**Finding the pressure that gives Cd2SeS (P4/mmm) a chosen lattice parameter a**

We want to find the pressure at which Cd2SeS (P4/mmm) has a lattice parameter a of 3.827 Å, give or take 0.005 Å. To do so, we run calculations with LDA in VASP. It helps to keep in mind that the calculations cover just 0, 2, 4, 6 and 8 GPa, and nothing beyond these settings.

A first calculation at 2 GPa yields 3.839 Å. The value so far is too high. Since pressure usually shortens the lattice parameters, the next setting to try is 6 GPa, on the side this points to. It gives 3.790 Å. With the target caught between 2 GPa and 6 GPa, a run at 4 GPa comes next. The result is 3.813 Å. Two adjacent settings, 2 GPa and 4 GPa, produce results on opposite sides of 3.827 Å, but both are too far from it to count. The search therefore finds no suitable setting. The closest result belongs to 2 GPa, at 3.839 Å, and linear interpolation between the two puts the target near 2.9 GPa.